### Finding the pressure at which FeCu2Sn (Amm2) reaches a target maximum atomic spin moment

The maximum atomic spin moment of FeCu2Sn (Amm2) depends on the pressure. Using PBE in VASP 6.6.1, we search for the setting that brings it to 2.194 μB, within 0.008 μB. Calculations can be carried out only at the following settings: 0, 2, 4 and 6 GPa.

We begin at 0 GPa and obtain 2.365 μB. An initial value above the target, obtained at the limit of the range, left settings on only one side to try. Next was 2 GPa: 2.304 μB. According to a straight line through the last two points, the target lies at roughly 5.6 GPa. At 6 GPa, the nearest available setting, the value is 2.196 μB. Since this is within the tolerance, the search is complete.